Among 10 crystals of space group I4_1/amd, which one has a band gap of 4.4 eV, within 0.2 eV? I find out with r2SCAN calculations in GPAW 26.7.0, one crystal at a time. The crystal structures come from an earlier relaxation with PBE.

Below is the mean atomic mass of all candidates, known before the search.

| candidate | mean atomic mass (u) |
|---|---|
| Si | 28 |
| NiCu | 61 |
| CoCu | 61 |
| SiO2 | 20 |
| Ge | 73 |
| Sn | 119 |
| ScPO4 | 23 |
| TiO2 | 27 |
| ZrO2 | 41 |
| HfO2 | 70 |

For crystals of space group I4_1/amd, a higher mean atomic mass has mostly gone with a smaller band gap in earlier results, and this guides my choice.

My first calculation is for SiO2, which gives 6.8 eV.

I need a lower value, so I go to a crystal with a higher mean atomic mass. For ZrO2, with 41 u, I get 4.5 eV.

That fits 4.4 eV within the tolerance, and the search ends after two runs.